Using PET-OMat-S in UPET, we search for the biaxial strain in the (0001) plane at which the in-plane stress of Zr2TiC (P6_3/mmc) equals 4.2 GPa, give or take 0.4 GPa. Since calculations could be done at -1.6, -0.8, +0.8 and +1.6 % only, the question must be answered among these values.

The search opens with a run at +0.8 %, which gives 2.3 GPa. Because more stretching needs more tensile stress and the current value is too low, the search moves to +1.6 %. The result there is 4.4 GPa. Since this is within the tolerance of the target value, the search is complete after two runs.